We want the biaxial strain in the (010) plane at which Al2CoNi (P2/m) has a maximum atomic spin moment of 0.73 μB, to within 0.01 μB. The runs below use PBE in SIESTA. The structures used here were first relaxed with PBEsol. The tabulated values were then calculated on those fixed structures. Keep in mind that the calculations are available at -1.5, -0.75, 0, +0.75 and +1.5 % and at no other settings.

The first run, at 0 %, gives 0.67 μB.

That is too low, and a single run does not tell us which way to move. A second run at -0.75 % gives 0.61 μB.

Drawing a straight line through the last two results, the target falls at about +0.75 %. The nearest setting we can use is +0.75 %. It gives 0.73 μB.

That meets the target: at +0.75 % the value is 0.73 μB.